# Identifying a crystal with a chosen shear modulus among crystals of space group Pmn2_1

Among 11 crystals of space group Pmn2_1, the aim is a shear modulus of 84.8 GPa (tolerance 3.0 GPa). Candidates are calculated one by one using PET-MAD-S 1.6 in UPET. The candidates and their volume per atom, as obtained in earlier calculations, are:

| candidate | volume per atom (Å³) |
|---|---|
| CuAgPdSn | 16.210 |
| TaNbO4 | 11.774 |
| IrAsS | 16.964 |
| Pd2SiSn | 17.094 |
| GaAlAs2 | 22.892 |
| MgAl2InSi2 | 18.695 |
| ZrTaSi2 | 16.192 |
| TiNbO4 | 11.080 |
| IrSbS | 19.500 |
| Zr2SiGe | 18.248 |
| IrBiS | 20.615 |

Earlier results for crystals of space group Pmn2_1 show that a larger volume per atom mostly goes with a lower shear modulus, which guides the choice of candidates. The first candidate is IrSbS, with a shear modulus of 78.8 GPa. To raise the result, the search moves to a smaller volume per atom with MgAl2InSi2 (18.695 Å³), which gives 18.9 GPa. The result for MgAl2InSi2 moved away from the target, against the rule of thumb, so volume per atom does not account for everything. Since the value lies below the target, we choose TaNbO4, a crystal with a smaller volume per atom (11.774 Å³). It returns 85.2 GPa. With the target of 84.8 GPa met, this crystal is the one sought, found after three runs.